**Choosing biaxial strain in the (001) plane to set the density of Ba2ZrS4 (I4/mmm)**

At which biaxial strain in the (001) plane does the density of Ba2ZrS4 (I4/mmm) reach 4.27 g/cm³, within 0.01 g/cm³? I answer this with PBEsol calculations in VASP. I can run calculations only at the following settings: -1, -0.5, 0, +0.5 and +1 %.

My first run is at 0 %. It gives 4.31 g/cm³. The value so far is too high. Since stretching a crystal usually lowers its density, I moved to +1 %, which gives 4.24 g/cm³. A linear estimate from the two latest runs gives about +0.57 %. The closest setting I can use is +0.5 %. It gives 4.27 g/cm³. The value is close enough to 4.27 g/cm³, so I end the search after three runs.